### The refractive index of crystals of space group I-42d and a search for a target value

Using VASP 6.6.1 with PBEsol, the refractive index is calculated for one candidate at a time, to find which of 12 crystals of space group I-42d has a value of 2.616, within 0.040.

For each candidate, the minimum direct gap has been calculated before, and the values are given in the table below.

```
candidate  minimum direct gap (eV)
CaCN2                          3.6
NaBO2                          6.3
GeO2                           4.0
Zn2SiO4                        2.8
LiGaS2                         3.0
LiGaTe2                        1.7
SnO2                           2.3
SiSe2                          2.3
AlCuS2                         1.8
YGaN2                          2.5
LiGaSe2                        2.1
CdCN2                          2.9
```

Earlier results for crystals of space group I-42d show that those with a larger minimum direct gap mostly have a lower value of the refractive index. This was used to guide the choice of candidates.

LiGaS2 is calculated first, with a result of 2.240.

The result lies below the target, so AlCuS2 is tried next, as its minimum direct gap is smaller (1.8 eV). It gives 2.615.

This matches the target of 2.616 within the tolerance, so the search among the crystals ends here.